Searching crystals that contain germanium for a target mean nearest-neighbour distance

The question here is which of the 10 crystals that contain germanium comes to a mean nearest-neighbour distance of 1.935 Å, to within 0.030 Å. Calculations are done one candidate at a time, with AM05 in VASP. The mean atomic mass of each candidate is already known and is listed below.

| candidate | structure | mean atomic mass (u) |
|---|---|---|
| TiPdGe | P4/nmm | 75.64 |
| Si3GeO8 | Pmmm | 23.74 |
| Ti3Co3Si2Ge | P-6 | 49.91 |
| Mo3Si5Ge | Cm | 55.66 |
| Ge2Sn2Pb3C3 | R3m | 104.03 |
| TaMoSi2Ge2 | I4_1md | 79.72 |
| ZrPdGe | half-Heusler | 90.09 |
| Ge2TeSe | P4/mmm | 87.96 |
| CaGeN2 | R-3m | 35.18 |
| NiIrGe | P4/nmm | 107.85 |

The choice was guided by earlier results for crystals that contain germanium: where the mean atomic mass is higher, the mean nearest-neighbour distance is mostly larger as well. A first calculation for Si3GeO8 returns 1.787 Å. As the result falls short of the target, the next candidate has a higher mean atomic mass. CaGeN2 (35.18 u) yields 1.901 Å. Too low. Moving to a higher mean atomic mass, the search takes Ti3Co3Si2Ge, at 49.91 u, which returns 2.394 Å. The search was closed at this point. Its rule, together with the values found so far, narrows the mean atomic mass of the crystal sought to between 35.18 u and 49.91 u. None of the candidates still untried lies within that range, and the closest result remains CaGeN2's, at 1.901 Å.